The 12 candidates are crystals that contain hafnium, and the aim is a mean nearest-neighbour distance of 2.587 Å within 0.030 Å. Calculations use PBE in Quantum ESPRESSO, one candidate per run. The candidates, with their known mean atomic mass:

| candidate | structure | mean atomic mass (u) |
|---|---|---|
| Hf2SN2 | P-3m1 | 83.41 |
| Hf2Si4GeSnO16 | P-4m2 | 38.19 |
| Hf3TiO8 | Cmmm | 59.28 |
| Hf2CN | P-3m1 | 95.75 |
| HfTiO4 | P4/mmm | 48.39 |
| HfRh3 | Cu3Au type | 121.81 |
| ZrHfGe2O8 | I-4m2 | 45.25 |
| Ba4ZrHfSn2O12 | I4/mmm | 62.42 |
| HfSiS | P4/nmm | 79.55 |
| HfTiN | Cmmm | 80.12 |
| CaSc2HfO6 | P4/mmm | 40.45 |
| Zr2Hf4NbN7 | C2/m | 77.67 |

Earlier results for crystals that contain hafnium show that those with a higher mean atomic mass mostly have a larger mean nearest-neighbour distance. This was used to guide the choice.

CaSc2HfO6 is calculated first. Its mean nearest-neighbour distance comes out as 2.135 Å. To bring the result up, HfSiS is calculated next, with a higher mean atomic mass of 79.55 u. It gives 2.600 Å. This crystal meets the target. The search was completed in two runs.